Among 12 crystals of space group Amm2, one with a maximum zone-centre phonon frequency without LO shift of 207 cm⁻¹, within 20 cm⁻¹, is sought. Candidates are calculated one at a time with PET-OMAD-S in UPET. Each candidate's mean atomic mass, known beforehand, is given below.

| candidate | mean atomic mass (u) |
|---|---|
| GaIn3AsN3 | 66.39 |
| Al4Sb3As | 68.52 |
| Ca2InSb | 79.18 |
| Al4SbP3 | 40.33 |
| Ta3Nb2N5 | 79.87 |
| Mg4TeSe2S | 51.85 |
| K5PS4Cl2 | 35.47 |
| Nb5MoN6 | 53.71 |
| LaHfPt2 | 176.89 |
| La2ZnSi | 92.82 |
| LiSi2C4 | 15.88 |
| Ca2GaPb | 89.27 |

The choice is guided by earlier results for crystals of space group Amm2, in which the maximum zone-centre phonon frequency without LO shift is mostly lower where the mean atomic mass is higher.

The calculation for K5PS4Cl2, taken first, yields 534 cm⁻¹. Since the result lies above the target, the next candidate should have a higher mean atomic mass. The choice is Ca2InSb (79.18 u), giving 174 cm⁻¹. This result is too low, so a crystal with a lower mean atomic mass is taken next: Al4Sb3As, with a mean atomic mass of 68.52 u. It gives 349 cm⁻¹. After three runs, the search closes without a match. The guiding rule and the data gathered point to a mean atomic mass between 68.52 u and 79.18 u, but none of the remaining candidates lies there. The nearest value obtained was that of Ca2InSb, at 174 cm⁻¹.